Goal: the strain along [110] under uniaxial stress at which AgInTe2 (I-42d) has a volume per atom of 34.39 Å³, within 0.01 Å³. Calculations with HSE06 in the unnamed plane-wave code. Runs are possible only at 0, +0.75, +1.5 and +2.25 %.

Run 1, at 0 %, gives 34.21 Å³.

So far the value is too low. It is known that stretching a crystal usually gives it more volume, so the next run uses +1.5 % and gives 34.39 Å³. That meets the target of 34.39 Å³ within tolerance after two runs. Search complete.